# Search over biaxial strain in the (100) plane for a wanted density of MoP2 (Cmc2_1)

The question was at which biaxial strain in the (100) plane the density of MoP2 (Cmc2_1) reaches 5.910 g/cm³, within 0.020 g/cm³. It was answered by calculations with PBEsol in the unnamed code. The settings at which runs are possible are limited to -2, -1, 0, +1 and +2 %.

A value of 6.085 g/cm³ was obtained from the first run, at 0 %. The run so far gave a value that is too high, and stretching a crystal usually lowers its density. This points towards +1 %, which was run next and gave 6.002 g/cm³. A straight line through the last two runs reaches the target at about +2.1 %. The nearest available setting, +2 %, was run next and gave 5.920 g/cm³. The target of 5.910 g/cm³ is met within the tolerance, so no further runs were needed.